This entry searches 12 crystals that contain aluminium for a minimum direct gap of 4.76 eV, allowing a deviation of 0.20 eV. Each candidate is calculated separately with PBEsol0 in VASP. The crystal structures had previously been relaxed with PBEsol, and these calculations were made on the relaxed structures.

The following table gives the mean atomic mass of every candidate, which is available beforehand:

```
candidate	structure	mean atomic mass (u)
ScAl2BiO6	R3	40.39
LiAlCl4	P-42c	29.29
ScAl2GaN4	P-42m	28.08
ScAl3O6	R3	22.19
ScAlGa2O6	R3	30.74
Al2InN3	P3m1	35.13
YSc2AlN4	P4/mmm	32.73
ScAlIn2O6	R3	39.76
Al2SbAs	P-4m2	62.66
Al3GaSb4	P-43m	79.71
AlAgSeS	Cc	61.47
Al2SbAs	P3m1	62.66
```

Earlier results for crystals that contain aluminium show that those with a higher mean atomic mass mostly have a smaller minimum direct gap. This guides the choice of candidates. The first calculation concerns ScAlGa2O6, and the result is 6.70 eV. Since the value is too high, ScAl2BiO6 is calculated next, its mean atomic mass (40.39 u) being higher. The result is 4.79 eV. Since this result is within the tolerance, the crystal in question is the one looked for.